Target: surface energy of 0.848 J/m², within 0.050 J/m², among 12 films with (010) faces. Method MACE-MPA-0+D3(BJ), program MACE, one candidate per run.

Earlier calculations give the mean nearest-neighbour distance of all candidates. They are collected in the following table.

```
candidate        crystal structure    film  mean nearest-neighbour distance (Å)
TiVO4(010)                  Pmn2_1   7.4 Å                                1.845
ZnCdTe2(010)                    Cm   4.4 Å                                2.650
Ge2N2O(010)                 Cmc2_1  11.6 Å                                1.786
Ga3AsP2(010)                  Imm2  17.5 Å                                2.361
SiGe2Sn3C6(010)                 Cm  10.2 Å                                1.970
TiSiO4(010)                   Cmmm   6.2 Å                                1.786
LaSbO4(010)                   Pbcn  19.4 Å                                2.044
SiO2(010)                   Pna2_1  10.6 Å                                1.603
Sc2TiSiO7(010)                  Cm  13.0 Å                                1.785
NbBiO4(010)                   P2/c   5.7 Å                                1.975
InS(010)                      Pnnm  21.3 Å                                2.551
ZrHfO4(010)                     Pc  10.1 Å                                2.066
```

For films with (010) faces, a larger mean nearest-neighbour distance has mostly been found together with a lower surface energy in earlier results. The next candidate was selected on this basis.

1. ZnCdTe2(010) is calculated first: 0.326 J/m².
2. Too low. Next is Ga3AsP2(010), whose mean nearest-neighbour distance is smaller (2.361 Å). Result: 1.031 J/m².
3. The target corresponds, by a straight line through the two latest results, to a mean nearest-neighbour distance of about 2.436 Å. InS(010) is closest at 2.551 Å. It gives 0.845 J/m².

With this result the search ends, since this crystal is the one being looked for.